Screening crystals of space group Imma by their minimum direct gap

Here is our question. Which of 12 crystals of space group Imma has a minimum direct gap of 1.887 eV, within 0.100 eV? We calculate the minimum direct gap for one candidate at a time, using PBE in the unnamed code. For each candidate, the volume per atom has been calculated before. These values are collected below.

\begin{tabular}{lr}
\hline
candidate & volume per atom (Å³) \\
\hline
HfSnS4 & 24.19 \\
MgGa2O4 & 10.51 \\
Mg2SnO4 & 11.95 \\
ZnSnO2 & 18.89 \\
MgSnO2 & 18.05 \\
Si2GeN4 & 9.03 \\
SrHfO3 & 13.99 \\
GeSnO2 & 17.20 \\
YAlO3 & 10.40 \\
CsNbWO6 & 16.03 \\
SnSeS & 26.30 \\
ZrSnS4 & 24.47 \\
\hline
\end{tabular}

Earlier work on crystals of space group Imma gives us a hint. If the volume per atom is larger, the minimum direct gap is mostly smaller. We follow this hint when choosing.

1. Our first choice is SnSeS. For it we obtain 0.430 eV.
2. This result is too low. So we pick a crystal with a smaller volume per atom. We choose MgSnO2, whose volume per atom is 18.05 Å³. It gives 2.046 eV.
3. By a straight line through the last two points, the target lies near 18.86 Å³ in volume per atom. ZnSnO2 (18.89 Å³) is nearest and gives 1.930 eV.

That is a match. The crystal meets the target of 1.887 eV, and the search ends after three runs.